Adjustment of shear strain between [11-20] and [1-100] for a prescribed minimum direct gap of Al3AsP2 (P3m1)

The shear strain between [11-20] and [1-100] at which the minimum direct gap of Al3AsP2 (P3m1) comes to 3.22 eV, within 0.01 eV, is sought. Calculations were performed with G0W0@PBE in VASP 6.6.1. Relaxation of the crystal structures had been carried out with PBEsol in advance. No settings other than 0, +1.12, +2.25 and +3.38 % were considered in the calculations.

At 0 %, the first run yields 3.27 eV.

A value that was too high was obtained in the first run, which used one of the two extreme settings. The remaining candidates all lay on one side, and +1.12 % was taken next. The result was 3.22 eV. The deviation from the target is within the tolerance. The search was therefore closed.